# Matching a target minimum direct gap among crystals of space group P4/nmm that contain oxygen

The aim is to find, among 13 crystals of space group P4/nmm that contain oxygen, one whose minimum direct gap is 2.43 eV within 0.10 eV. Candidates are done one at a time, with PBEsol in VASP 6.6.1.

The mean atomic mass of each candidate is listed below. These values are already known.

\begin{tabular}{lr}
\hline
candidate & mean atomic mass (u) \\
\hline
MgPbO2 & 65.88 \\
BaSrHfTiO6 & 54.73 \\
KLaHfO4 & 60.07 \\
Na2InH4BrO4 & 25.73 \\
KYTiO4 & 34.27 \\
RbAgO & 69.78 \\
NaLiO & 15.31 \\
Li2TiGeO5 & 23.82 \\
Na2InH4IO4 & 29.64 \\
BaSrHfSnO6 & 61.81 \\
BiClO & 86.81 \\
Na2InH4ClO4 & 22.02 \\
LaZnPO & 62.82 \\
\hline
\end{tabular}

Earlier results for crystals of space group P4/nmm that contain oxygen show that a higher mean atomic mass mostly goes with a smaller minimum direct gap. This guides the choice among the candidates.

The first candidate is Li2TiGeO5. Its minimum direct gap comes out at 3.85 eV.

The result is above the target, so a crystal with a higher mean atomic mass comes next. This is BaSrHfTiO6, with 54.73 u. Its result is 1.79 eV.

This is below the target. A candidate with a lower mean atomic mass is needed, and KYTiO4 (34.27 u) is chosen. It gives 2.35 eV.

This is the crystal sought. The search took three runs.